We determine at what biaxial strain in the (100) plane the volume per atom of La2TaNbO8 (C2) comes to 13.22 Å³ within a tolerance of 0.02 Å³. The calculations are carried out with PBEsol in Quantum ESPRESSO. Only the settings -2.25, -1.5, -0.75 and 0 % are admissible in the runs, which means that the search proceeds over these values alone.

A first calculation at -0.75 % gives a value of 13.38 Å³. As the current result is too high and stretching a crystal usually gives it more volume, the search continues on the side this indicates, with -2.25 %. That run gives 13.14 Å³.

From a straight line through the last two points, the target should lie at about -1.75 %. The closest setting that can be used is -1.5 %, which yields 13.26 Å³. No available setting meets the tolerance. The target of 13.22 Å³ lies between the results for the neighbouring settings -2.25 % and -1.5 %, but neither comes close enough. The closer of the two is -1.5 %, with 13.26 Å³, and a straight line between the two results reaches the target at about -1.75 %.